At which biaxial strain in the (0001) plane does the volume per atom of Te (P3_121) come to 35.508 Å³, within 0.060 Å³? Calculations with PET-OMat-S in UPET 0.3.1 answer this. Runs are available only at the following settings: -1, 0, +1 and +2 %.

At 0 %, the starting point, the result is 35.177 Å³. Going to +2 % is the natural next step, because the value is too low and stretching a crystal usually gives it more volume. The run at +2 % gives 35.885 Å³. The last two runs, joined by a straight line, give an estimate of about +0.9 %. The next run therefore goes to +1 %, the nearest available setting, giving 35.523 Å³. That falls within the tolerance, which completes the search in three runs.